This search looks through 9 crystals that contain silver for a bulk modulus of 40.92 GPa, within 3.00 GPa. I ran r2SCAN calculations in the unnamed code for one candidate after another. The table below gives the formation energy of each candidate, taken from earlier calculations.

| candidate | formation energy (eV/atom) |
|---|---|
| CdAg2SnTe3S (Cc) | -0.30 |
| AlCu2Ag (P-3m1) | -0.01 |
| GaAg2BSe4 (I-4) | -0.33 |
| Ag7AuSn (Imm2) | -0.01 |
| ThLaAg4 (P6/mmm) | -0.21 |
| AlNi2AgTe4 (I-42m) | -0.18 |
| TiGa2Ag (P-6m2) | -0.20 |
| CuAgRhIr (P3m1) | 0.16 |
| MgAg2SnTe3S (Cc) | -0.44 |

Earlier results for crystals that contain silver show that those with a higher formation energy mostly have a higher bulk modulus. I use this to guide the choice.

I started with GaAg2BSe4 and obtained 66.73 GPa.

The result is above the target. Next came MgAg2SnTe3S, with a lower formation energy of -0.44 eV/atom, which gave 41.24 GPa.

That matches the target of 40.92 GPa within the tolerance, so this is the crystal I was after.